**Search over strain along [110] under uniaxial stress for a target volume per atom in Ti (fcc)**

At what strain along [110] under uniaxial stress does the volume per atom of Ti (fcc) come to 17.504 Å³, within 0.009 Å³? To answer this, we ran calculations with PBE in SIESTA 5.4.2 at a sequence of settings. The calculations could only be carried out at -0.8, 0, +0.8 and +1.6 %, so the answer has to be read from these settings.

The first run, at 0 %, gave 17.442 Å³. Since stretching a crystal usually gives it more volume, and the value found so far was too low, the search shifted to +1.6 %, where the result was 17.532 Å³. A linear estimate from the latest two points places the target at roughly +1.10 %, and the run at the nearest setting, +0.8 %, returned 17.488 Å³. The settings +0.8 % and +1.6 % are neighbours, and the target of 17.504 Å³ lies between their results, yet both miss it by more than the tolerance allows. The closest result came from +0.8 %, at 17.488 Å³, and a linear interpolation suggests the target would be reached at about +1.09 %.